### Screening crystals of four elements for a given net spin moment per atom

Search over 9 crystals of four elements for a net spin moment per atom of 0.252 μB, within 0.040 μB. Method: SCAN. Program: VASP. One candidate per run. Geometries were not relaxed here. They were taken from a relaxation with rev-vdW-DF2.

Earlier calculations give the density of states near the Fermi level of each candidate:

```
candidate  structure  DOS within 0.2 eV of the Fermi level (states/eV per atom)
TiSiSnC          R3m                                                       0.49
FeCuTeO       P4/nmm                                                       0.64
InFePI          P4mm                                                       0.63
VWSeS3          P3m1                                                       0.18
VGe2SbTe5       P3m1                                                       0.38
VWTeSe3         P3m1                                                       0.18
CrWSb2Cl2      P-6m2                                                       0.86
VMoSe2S2       P-6m2                                                       0.29
FeCuSO        P4/nmm                                                       0.52
```

Among crystals of four elements, those with a higher density of states near the Fermi level mostly have a larger net spin moment per atom. The search uses this.

VMoSe2S2 is calculated first. It gives 0.163 μB. Too low, so the search moves to a higher density of states near the Fermi level. VGe2SbTe5 has 0.38 states/eV per atom and gives 0.240 μB. This is the one that was looked for, with the target of 0.252 μB met.